The search covers 11 crystals that contain nitrogen, with a minimum direct gap of 5.30 eV, within 0.10 eV, as the aim. One candidate at a time is calculated with B3PW91 in VASP 6.6.1. Before these calculations, the structures were relaxed with r2SCAN.

Already known for each candidate is the mean atomic mass, listed as follows.

| candidate | structure | mean atomic mass (u) |
|---|---|---|
| HfGe5N8 | R-3m | 46.7 |
| SiGe5N8 | R-3m | 35.9 |
| Cd2SiGeN4 | I-4 | 47.7 |
| Mg2SiGeN4 | I-4 | 25.7 |
| Ca2SiGeN4 | I-4 | 29.6 |
| ZnAlNO | Pmc2_1 | 30.6 |
| ZnGaNO | Pmc2_1 | 41.3 |
| GaIn5N6 | P3m1 | 60.7 |
| ZnInNO | Pmc2_1 | 52.6 |
| Ba2SiGeN4 | I-4 | 53.9 |
| Sr2SiGeN4 | I-4 | 41.5 |

Since earlier results for crystals that contain nitrogen mostly pair a higher mean atomic mass with a smaller minimum direct gap, the search is steered accordingly. First, Ba2SiGeN4 is calculated, giving 4.18 eV. This result is too low, so a crystal with a lower mean atomic mass is taken next: HfGe5N8, with a mean atomic mass of 46.7 u. It gives 2.60 eV. Against expectation from the mean atomic mass, the result for HfGe5N8 lies further from the target. Further candidates follow. Since the result is too low, Mg2SiGeN4 is taken next, with its lower mean atomic mass of 25.7 u. It gives 5.28 eV. With this value inside the tolerance, the search is complete after three runs.